# Which biaxial strain in the (0001) plane gives Ga5As4P (R3m) the desired strain normal to the plane

We seek the biaxial strain in the (0001) plane that brings the strain normal to the plane of Ga5As4P (R3m) to 0.417 %. The tolerance is 0.040 %. Calculations use PBE in VASP. Calculations are available only at -1, -0.5, +0.5 and +1 %.

The first run, at +0.5 %, gives -0.208 %. The value so far is too low. Since a crystal that is stretched in a plane usually gets thinner across it, the next run uses -0.5 %. It gives 0.211 %. Drawing a straight line through the last two results points to about -0.99 %. At the nearest setting, -1 %, the result is 0.425 %. It matches the target of 0.417 % within the tolerance. No further runs are needed.